Which of 10 crystals of space group C2 that contain arsenic has a bulk modulus of 54.69 GPa, within 0.80 GPa? The bulk modulus was calculated for one candidate at a time with PET-OMat-S in UPET 0.3.1.

The following table lists the formation energy of each candidate, taken from earlier calculations.

| candidate | formation energy (eV/atom) |
|---|---|
| Ga4In4Sb3As3P2 | -0.1861 |
| Zn2Pb2As3P | -0.0267 |
| Mg2Hg2Ge3PbAs8 | -0.0726 |
| AlGa2In3As6 | -0.2895 |
| Ga3In2As5 | -0.2834 |
| LuSbAs | -0.7257 |
| Mg2Hg2GePb3As8 | -0.0192 |
| Zn2Sn2As3P | -0.1880 |
| Ta4As3P | -0.6119 |
| Zn2Ge2As3P | -0.1684 |

Among crystals of space group C2 that contain arsenic, a higher formation energy has in earlier results mostly gone together with a lower bulk modulus, and the search makes use of this.

The value obtained for Ga4In4Sb3As3P2, the starting candidate, is 49.86 GPa. The next candidate is Zn2Sn2As3P, selected for its lower formation energy of -0.1880 eV/atom, since the previous value was too low. Its result is 54.75 GPa. The result falls within the tolerance, so this crystal is the one that was looked for, and the search ends after two runs.